To find a crystal among 12 crystals with the half-Heusler structure whose Young's modulus equals 68 GPa within 7 GPa, we calculated the Young's modulus candidate by candidate using PBEsol in GPAW. The following table gives, for each candidate, the formation energy known from earlier calculations.

<table>
<tr><th>candidate</th><th>formation energy (eV/atom)</th></tr>
<tr><td>NbRhPb</td><td>-0.174</td></tr>
<tr><td>AlGaAu</td><td>-0.362</td></tr>
<tr><td>NbFeBi</td><td>-0.037</td></tr>
<tr><td>LuZnSn</td><td>-0.341</td></tr>
<tr><td>HfNiGe</td><td>-0.797</td></tr>
<tr><td>NbFeSb</td><td>-0.424</td></tr>
<tr><td>MgAgBi</td><td>-0.160</td></tr>
<tr><td>TaFeSb</td><td>-0.367</td></tr>
<tr><td>HfCoSi</td><td>-0.611</td></tr>
<tr><td>HfNiPb</td><td>-0.395</td></tr>
<tr><td>NbFeAs</td><td>-0.592</td></tr>
<tr><td>HfNiSi</td><td>-0.845</td></tr>
</table>

Since earlier results for crystals with the half-Heusler structure show that a lower Young's modulus is mostly found where the formation energy is higher, the search was directed accordingly. The first candidate, HfNiSi, gives a Young's modulus of 238 GPa. This is above the target, so we turned to a crystal with a higher formation energy, namely LuZnSn (-0.341 eV/atom), which gives 73 GPa. Its value matches the target of 68 GPa within the tolerance, so this is the crystal that was sought.